## Finding the pressure at which CsPbCl3 (cubic perovskite) reaches a target volume per atom

Which pressure gives CsPbCl3 (cubic perovskite) a volume per atom of 39.3 Å³? We accept results within 0.5 Å³. The calculations use the unnamed code with r2SCAN. The available settings are -2, -1, 0, 3, 5, 7, 15, 30, 50, 75 and 100 GPa. Runs at any other setting are not possible.

The first setting is 0 GPa. It gives 36.5 Å³.

With the value too low, and knowing that pressure lowers the volume per atom, we choose -2 GPa. This run gives 40.5 Å³.

We draw a straight line through the last two results. It meets the target near -1.4 GPa. We run at -1 GPa, the closest setting, and get 38.2 Å³.

No setting meets the target. The target of 39.3 Å³ lies between the results for -2 GPa and -1 GPa, which are neighbours. Neither result is within the tolerance. The closest is -1 GPa, with 38.2 Å³. A straight line between the two results reaches 39.3 Å³ at about -1.5 GPa.